**Screening crystals of space group Amm2 for a desired density**

Which of 11 crystals of space group Amm2 has a density of 8.20 g/cm³, within a tolerance of 0.20 g/cm³? To answer this, the density of individual candidates is calculated in turn with r2SCAN+rVV10 in the unnamed code.

Each candidate is listed below together with its mean atomic mass, which is already known.

\begin{tabular}{lr}
\hline
candidate & mean atomic mass (u) \\
\hline
Zr2TiPb3O9 & 66.39 \\
Li12Sc4SO11 & 16.83 \\
Li12Mn4SO11 & 18.25 \\
ZrGePb2O6 & 67.42 \\
Ba2ZrGeO6 & 53.45 \\
CaMgCo4O8 & 30.58 \\
Ca2Ti2SO5 & 28.79 \\
B4AsN3 & 20.02 \\
MgZnCd2O4 & 47.31 \\
Sr3PbO4 & 66.76 \\
Ni2Pd4Si3 & 69.70 \\
\hline
\end{tabular}

For crystals of space group Amm2, previous results suggest that the mean atomic mass and the density tend to rise together: those with a higher mean atomic mass mostly have a higher density. This serves as a guide in the present search. As the first candidate, Ca2Ti2SO5 is calculated, yielding a density of 3.46 g/cm³. To raise the result, a candidate with a higher mean atomic mass is selected, namely Ni2Pd4Si3 (69.70 u). It yields 8.97 g/cm³. A straight line through the last two results places the target at a mean atomic mass of about 63.98 u. Of the remaining candidates, Zr2TiPb3O9 comes nearest, with 66.39 u, and it gives 7.99 g/cm³. Drawing a straight line through the two most recent results, the target corresponds to a mean atomic mass of roughly 67.10 u. Among the candidates left, ZrGePb2O6, with 67.42 u, lies closest, and its calculation gives 8.28 g/cm³. This crystal is therefore the one that was sought, and the search ends after four runs.